# Selecting from crystals that contain silicon by density

This section searches 11 crystals that contain silicon for one with a density of 5.63 g/cm³, within 0.20 g/cm³, calculating one candidate at a time with PET-OMat-S in UPET.

Below, each candidate appears with its known mean atomic mass.

```
candidate	mean atomic mass (u)
Hf2TiSiO8 (Cmm2)	46.7
ZrTiSi (P-62m)	55.7
NiPd2Si6 (I4/mmm)	48.9
WSi2GeO8 (P3m1)	36.7
SiGe4C3 (Pmm2)	44.3
CoIrSiGe (Pmm2)	88.0
Si2Ge3Sn2C (Amm2)	65.4
ZrTi2CoSi4 (Pmm2)	44.8
CoPd5Si2Ge (Amm2)	80.0
RuSi (zinc blende)	64.6
Ti2VMoSi8 (P4/mmm)	38.9
```

Since earlier results for crystals that contain silicon show a higher density mostly where the mean atomic mass is higher, the candidates are chosen with this in mind. A first calculation, for ZrTi2CoSi4, yields a density of 4.93 g/cm³. Too low. Moving to a higher mean atomic mass, the next choice is NiPd2Si6 (48.9 u), which yields 5.30 g/cm³. Linear estimate from the last two results: a mean atomic mass of about 52.6 u. Nearest among those left is ZrTiSi with 55.7 u. Its result is 5.24 g/cm³. With ZrTiSi, the result moved away from the target, so factors other than the mean atomic mass play a part. The search goes on. For RuSi, chosen for its higher mean atomic mass of 64.6 u after a result that was too low, the calculation gives 5.70 g/cm³. Since the result falls within the tolerance of the target, this crystal is the answer and the search ends.